Crystals of space group P4/mmm: selection by formation energy

Among 13 crystals of space group P4/mmm, a crystal is sought whose formation energy equals -1.4670 eV/atom, within 0.1000 eV/atom. Each candidate is calculated in turn with SevenNet-0 in SevenNet. Each candidate's mean nearest-neighbour distance, from earlier calculations, appears in the table below.

| candidate | mean nearest-neighbour distance (Å) |
|---|---|
| YHF2 | 2.18 |
| ScAlN2 | 2.16 |
| La2TiInO6 | 2.16 |
| TaCo2Ir | 2.63 |
| Ta3Nb | 2.88 |
| BaSrHf2O6 | 2.25 |
| La2ScAlO6 | 2.09 |
| ZrSn3O6 | 2.23 |
| ZrHfN2 | 2.29 |
| SrCa6Si | 3.50 |
| NiCu4Ag2Pt | 2.61 |
| TiNbC2 | 2.21 |
| Ba2ZrTiO6 | 2.21 |

Guided by earlier results for crystals of space group P4/mmm, in which a larger mean nearest-neighbour distance mostly came with a higher formation energy, the search picks its candidates accordingly. First in line is NiCu4Ag2Pt. Its calculated formation energy is 0.0598 eV/atom. The value is above the target. Moving to a smaller mean nearest-neighbour distance, the search turns to ScAlN2 (2.16 Å), which gives -1.4555 eV/atom. Since its value falls within the tolerance, this crystal is the one sought.